Here we're looking for the biaxial strain in the (0001) plane that gives TiNb3Al2C2 (P3m1) a volume per atom of 14.35 Å³, within 0.03 Å³. The calculations are done with PBEsol in VASP. We can only run it at -1.2, 0, +1.2 and +2.4 %, so those are the settings to pick from.

Our first run is at 0 %, and it comes out at 14.13 Å³. We know that stretching a crystal usually gives it more volume. With the current value too low, the sensible next step is +1.2 %, and that gives 14.34 Å³. That's within the tolerance of the target, so we can stop here.